Using VASP 6.6.1 with r2SCAN+D3(BJ), we locate the biaxial strain in the (0001) plane at which Bi3SbTe6 (R3m) reaches a band gap of 0.638 eV to within 0.006 eV. The available settings are limited to -1.5, -1, -0.5 and 0 %.

Our starting point is 0 %, with a result of 0.557 eV. Because the first run already sits at the end of the available range and its result is too low, the search continues on the one remaining side with −0.5 %, which yields 0.599 eV. A straight line through the last two runs reaches the target at about −0.96 %. The nearest available setting is −1 %, which gives 0.642 eV. The search therefore ends after three runs, since the result falls within the tolerance.